This memo tracks a search through 12 crystals of space group Pm that contain nitrogen for a density of 3.893 g/cm³, within 0.100 g/cm³. Each candidate is run separately with MACE-MPA-0 in MACE.

We already have the mean atomic mass for all candidates, as shown in the table.

| candidate | mean atomic mass (u) |
|---|---|
| Si3Ge3N8 | 29.6 |
| Zr2HfMoC2N2 | 63.6 |
| Y3Al3Ga2N8 | 37.4 |
| YAl3N4 | 28.2 |
| GaAl3N4 | 25.8 |
| ScAlB2N4 | 18.7 |
| Sc2Ga3InN6 | 41.5 |
| Al3Ga3In2N8 | 39.5 |
| Sc2AlGa3N6 | 34.2 |
| In6As4PN | 86.1 |
| Hf3Ge3N8 | 61.8 |
| AlGa5Sb3N3 | 65.2 |

The choice is guided by earlier results for crystals of space group Pm that contain nitrogen, where a higher mean atomic mass usually came with a higher density.

1. For the first candidate, AlGa5Sb3N3, the density is 4.764 g/cm³.
2. Above target, so on to Hf3Ge3N8, where the mean atomic mass is lower (61.8 u). It gives 7.153 g/cm³.
3. The result for Hf3Ge3N8 moved away from the target, against the rule of thumb, so mean atomic mass is clearly not the whole story. We carry on. Since the value is too high, we try ScAlB2N4, which has a lower mean atomic mass of 18.7 u. Result: 3.560 g/cm³.
4. A linear estimate from the last two points lands at about 22.7 u for mean atomic mass. The closest remaining candidate is GaAl3N4 (25.8 u), which gives 3.923 g/cm³.

That matches the target of 3.893 g/cm³, and the search ends with this crystal.